### Which of the sheets that contain selenium has the electron affinity we need

Which of these 12 sheets that contain selenium has an electron affinity of 4.001 eV, to within 0.050 eV? We work through them one at a time with HSEsol in VASP. Before these calculations, all structures had been relaxed with PBE+D3(BJ).

Earlier calculations give the band gap for each candidate, as listed below.

```
candidate                           form  band gap (eV)
Ga4TeSe3                        2 layers           1.90
MoSe2                           3 layers           1.41
Sb2TeSe2                    single layer           1.21
Sb2Se3                          2 layers           1.19
WMoSe4                      single layer           2.07
ZrSe2                           3 layers           0.82
BiSbTeSe2                       2 layers           0.83
HfSe2      turned 180°, Se over a hollow           1.16
WSe2                            4 layers           1.49
HfSeS                           2 layers           1.30
WSeS                            4 layers           1.32
PtSe2      parallel, Se over a deeper Se           0.63
```

Earlier results for sheets that contain selenium show that those with a larger band gap mostly have a smaller electron affinity. We use this to guide the choice among the candidates.

First up is BiSbTeSe2, with a result of 4.823 eV. To bring the value down we choose a larger band gap: WSe2 has 1.49 eV and gives 3.821 eV. A straight line through the last two results puts the target at a band gap of about 1.37 eV. Of the candidates left, MoSe2 comes nearest (1.41 eV), and it gives 4.029 eV. That meets the target of 4.001 eV within the tolerance, and the search stops here.